### Determination of the biaxial strain in the (10-10) plane at which KNO3 (R3m) attains a target volume per atom

For KNO3 (R3m), the biaxial strain in the (10-10) plane giving a volume per atom of 14.50 Å³, with a tolerance of 0.01 Å³, was searched for. The calculations were carried out at the r2SCAN+D3(BJ) level using VASP. Only the settings -0.5, 0, +0.5 and +1 % can be used for the runs.

The first run, at 0 %, gave 14.41 Å³.

So far the result is too low. It is known that stretching a crystal usually gives it more volume. Accordingly, +0.5 % is chosen as the next setting, and 14.50 Å³ is obtained.

The tolerance is met, and the search is concluded with two runs in total.